The question here is which of 12 gallium-doped crystals has a maximum gap near the Fermi level of 0.41 eV, within 0.05 eV. The maximum gap near the Fermi level is calculated for one candidate at a time with PBE in GPAW 26.7.0.

Earlier calculations already provide the distance to the site's neighbours for every candidate, and these values are collected in the following table.

```
candidate   crystal structure                      defect  mean distance to neighbours (Å)
Si4SnC5                  P3m1  Ga-doped, cell of 40 atoms                            2.026
Li2AlInS4                 I-4  Ga-doped, cell of 32 atoms                            2.332
Si7Sn                   P-43m  Ga-doped, cell of 32 atoms                            2.478
LiH                 rock salt  Ga-doped, cell of 54 atoms                            2.250
Si3Ge4                    R3m  Ga-doped, cell of 42 atoms                            2.446
AlCuS2                  I-42d  Ga-doped, cell of 32 atoms                            2.330
GeSnC2                   P3m1  Ga-doped, cell of 32 atoms                            2.102
Si4Ge                    R-3m  Ga-doped, cell of 30 atoms                            2.419
Si5Ge3                     Cm  Ga-doped, cell of 32 atoms                            2.436
Ge2SnTeSe2               P3m1  Ga-doped, cell of 24 atoms                            2.808
Si7Ge5                     Cm  Ga-doped, cell of 24 atoms                            2.431
Cd2HgS3                  P3m1  Ga-doped, cell of 24 atoms                            2.376
```

Earlier results for gallium-doped crystals indicate that a larger distance to the site's neighbours mostly goes with a smaller maximum gap near the Fermi level, and the workflow uses this to choose among the candidates. The search starts with Ga-doped Si4SnC5, and the calculation gives 0.95 eV. With the last result too high, Ga-doped GeSnC2 is chosen next for its larger distance to the site's neighbours of 2.102 Å. Its calculation gives 1.38 eV. Against the rule of thumb, the result for Ga-doped GeSnC2 lies further from the target than before, so the distance to the site's neighbours does not account for everything. The search proceeds. Since the result lies above the target, a crystal with a larger distance to the site's neighbours is taken next: Ga-doped Li2AlInS4, at 2.332 Å, which gives 2.92 eV. The result for Ga-doped Li2AlInS4 moved away from the target, against the rule of thumb, which shows that distance to the site's neighbours is not all that matters. The search continues. Since the result lies above the target, a crystal with a larger distance to the site's neighbours is taken next: Ga-doped Ge2SnTeSe2, at 2.808 Å, which gives 0.38 eV. Since the result lies within the tolerance around the target of 0.41 eV, this crystal is the one sought, and the search is complete.